SiGeO4 (Cmmm): solving for the biaxial strain in the (001) plane that yields a given strain normal to the plane

The question here is at which biaxial strain in the (001) plane the strain normal to the plane of SiGeO4 (Cmmm) reaches 0.422 %, within 0.080 %. We answer it with PET-OMat-S calculations in UPET 0.3.1. You can choose from -1.5, -0.75, +0.75 and +1.5 %. Other settings cannot be run.

Running at +1.5 % first, we obtain -0.785 %. The result so far is too low. Since a crystal that is stretched in a plane usually gets thinner across it, the next run moves to -0.75 %, which gives 0.431 %.

That is close enough to 0.422 %, and the search ends after two runs. Interpolated between runs, the setting for exactly 0.422 % comes to about -0.733 %.